Searching films with (11-20) faces that contain phosphorus for a wanted ionisation energy

We want to find which of 12 films with (11-20) faces that contain phosphorus has an ionisation energy of 5.2 eV, within 0.1 eV. We calculate the ionisation energy for one candidate at a time with HSE06@PBE in GPAW. We first relax all structures with PBE and then carry out the calculations on them. Earlier calculations give the band gap of each candidate, as listed below.

```
candidate           crystal structure                   film  band gap (eV)
AlB2SbP2(11-20)                  P3m1                  7.2 Å           0.97
Al2Ga2SbP2N(11-20)                  –  8 Å, N at the surface           2.00
Mg2PBr(11-20)                     R3m                  8.5 Å           1.94
Mg2PCl(11-20)                    P3m1                  7.9 Å           2.29
GaP(11-20)                   wurtzite                  5.8 Å           1.82
InBSbP(11-20)                    P3m1                  7.9 Å           1.33
B3SbP2(11-20)                    P3m1                  8.5 Å           0.81
Al2InP3(11-20)                   P3m1                  8.0 Å           2.14
Al2GaP3(11-20)                   P3m1                  3.9 Å           2.93
InP(11-20)                   wurtzite                  4.2 Å           2.69
Ga2AsP(11-20)                    P3m1                  4.0 Å           2.59
AlB2AsP2(11-20)                  P3m1                  8.7 Å           1.21
```

The choice follows a trend from earlier results. In films with (11-20) faces that contain phosphorus, the ionisation energy is mostly higher when the band gap is larger.

Our first calculation treats AlB2AsP2(11-20) and gives an ionisation energy of 5.6 eV. To bring the result down, we look for a crystal with a smaller band gap. B3SbP2(11-20), at 0.81 eV, gives 5.2 eV. That is close enough to 5.2 eV, and the search ends with this crystal.